The aim here is a band gap of 1.37 eV for HfSnSe3S (P3m1), accurate to 0.02 eV, and the setting to vary is the pressure. All runs use B3LYP in VASP. The geometry of each crystal comes from an earlier relaxation with PBE+D3(BJ). We should keep in mind that runs can only be made at the following settings: 0, 1.5, 3 and 4.5 GPa.

A first run at 3 GPa yields 1.13 eV. The value is below the target. With a single point the direction is not yet known, so a second run follows at 4.5 GPa. It gives 1.02 eV. If we draw a straight line through the last two points, it meets the target near -0.3 GPa. We take 0 GPa, the closest setting we have, and obtain 1.38 eV. With this the target of 1.37 eV is reached within the tolerance, and the search ends after three runs.